**Searching among crystals of space group Cc for a set value of band gap**

Among 13 crystals of space group Cc, which one has a band gap of 3.23 eV? The tolerance is 0.20 eV. Candidates are calculated one after another with LDA in GPAW. The crystal structures were relaxed beforehand with r2SCAN.

The known mean atomic mass of each candidate is given in the following table.

```
candidate,mean atomic mass (u)
Ca2MgSe3,57
Cu2SiSe3,65
Ga2TeSeS,76
SbNO,51
AsNO,35
Ga2Se3,75
SnSeS,77
GaInS3,56
NaH3SO5,14
Mg2GeSnO6,34
PNO,20
MgZnSiGeO6,29
AlAgTeS,74
```

For crystals of space group Cc, earlier results link the mean atomic mass and the band gap. Where the mean atomic mass is higher, the band gap is mostly smaller. This guides the selection.

The search begins with Mg2GeSnO6, which gives a band gap of 2.02 eV. The value is below the target. The next candidate needs a lower mean atomic mass. NaH3SO5 has 14 u and gives 5.40 eV. The target is estimated at a mean atomic mass of about 27 u by a straight line through the last two points, and MgZnSiGeO6, with 29 u, is the closest remaining choice. It gives 3.16 eV. This matches the target of 3.23 eV within the tolerance. It is the crystal that was sought.